This entry searches 12 crystals that contain oxygen for a minimum direct gap of 3.731 eV, allowing a deviation of 0.200 eV. Each candidate is calculated separately with mBJ in VASP. Before these calculations, the structures were relaxed with a different method, HSE06.

The candidates, together with their known mean atomic mass, are as follows:

| candidate | mean atomic mass (u) |
|---|---|
| CaSi2O5 (C2/c) | 22.0 |
| W3MoO12 (I4mm) | 52.5 |
| ScAgO2 (R-3m) | 46.2 |
| SiPbO3 (cubic perovskite) | 56.7 |
| GeO2 (P4_12_12) | 34.9 |
| Ge2Bi2O7 (Fd-3m) | 61.4 |
| ZrO2 (Pca2_1) | 41.1 |
| Mg5ZnO6 (P-6m2) | 23.6 |
| GePb3O4 (I4mm) | 94.8 |
| SrPb3O4 (I4mm) | 96.7 |
| ZnO (rock salt) | 40.7 |
| Mg5CdO6 (P-6m2) | 27.5 |

The choice follows a trend seen in earlier results for crystals that contain oxygen, in which a higher mean atomic mass mostly goes with a smaller minimum direct gap.

The first calculation concerns W3MoO12, and the result is 1.319 eV. A lower mean atomic mass is called for, as the last value was too low. For CaSi2O5, with a mean atomic mass of 22.0 u, the calculation gives 7.104 eV. A straight line through the preceding two results points to a mean atomic mass of about 39.8 u. The candidate nearest this value is ZnO (40.7 u), for which 4.377 eV is obtained. The last two results, joined by a straight line, suggest a mean atomic mass of about 45.1 u. Among the candidates not yet calculated, ScAgO2 (46.2 u) is closest. It gives 3.788 eV. This crystal therefore meets the requirement, and the search ends.